Tuning the density of AlIn4P5 (R3m) by biaxial strain in the (0001) plane

This section determines the biaxial strain in the (0001) plane at which the density of AlIn4P5 (R3m) reaches 4.29 g/cm³, within 0.01 g/cm³. The answer is obtained from PBE calculations in Quantum ESPRESSO. The available runs are restricted to the settings -3, -2, -1 and 0 %.

The first run, at 0 %, gives 4.22 g/cm³. It is known that stretching a crystal usually lowers its density. With the present value too low, the appropriate next setting is −2 %, and it gives 4.35 g/cm³.

The last two results, joined by a straight line, reach the target at roughly −1.1 %. At −1 %, the nearest available setting, the result is 4.29 g/cm³. The result agrees with the target of 4.29 g/cm³ within the tolerance, so no further run is needed.